Selecting one of the crystals of space group R-3m that contain selenium by its band gap

Target: a band gap of 1.038 eV, within 0.040 eV, among 8 crystals of space group R-3m that contain selenium. Method: LAK in VASP, one candidate per run. The geometries come from a prior relaxation with PBEsol, a method other than the one used for the properties.

Known values of the mean atomic mass for the candidates are as follows.

```
candidate  mean atomic mass (u)
Pb2TeSe                   155.2
Pb5Te4Se                  162.5
SnPb4Se5                  134.2
ZrHfSe4                    97.6
Ge2TeSe                    88.0
Pb7Se3S4                  129.7
Sn2TeSe                   111.0
Ge2SeS                     64.1
```

In earlier results for crystals of space group R-3m that contain selenium, those with a higher mean atomic mass mostly also had a larger band gap. This trend is used to decide which candidate to try next. We start with Sn2TeSe. Its band gap comes out as 0.000 eV. The value is too low. We move to a higher mean atomic mass and take Pb5Te4Se (162.5 u), which gives 1.093 eV. Assuming a linear relation through the last two results, the target corresponds to a mean atomic mass of about 159.9 u. The remaining candidate closest to this is Pb2TeSe, with a mean atomic mass of 155.2 u, and it yields 1.036 eV. That is within the tolerance, so this is the crystal the search was meant to find.